For HfSi2GeO8 (I-4m2), the band gap depends on the biaxial strain in the (110) plane. The search seeks a band gap of 1.60 eV, within 0.02 eV. The calculations use CP2K 2026.2 with PBE. The geometries come from an earlier relaxation with PBEsol. Calculations are available only at -1, 0, +1 and +2 %.

The search starts at 0 %. This gives 1.48 eV. The value is too low. With only one run, the direction is unclear. A run at +2 % gives 1.22 eV. By a linear estimate, the target lies at about -0.9 %. The run is made at -1 %, the nearest possible setting. It yields 1.60 eV. The result lies within the tolerance. No further runs were needed.